This section determines which biaxial strain in the (001) plane brings the band gap of Na2Se (antifluorite) to 1.872 eV within 0.008 eV, using PBEsol in Quantum ESPRESSO. Calculations are available only at 0, +1, +2 and +3 %.

The first run, at +1 %, gives 1.929 eV. This is too high, and a single run does not show which direction lowers it, so a second run is made at +2 %. It gives 1.873 eV. This satisfies the tolerance around the target 1.872 eV, and the search concludes after two runs.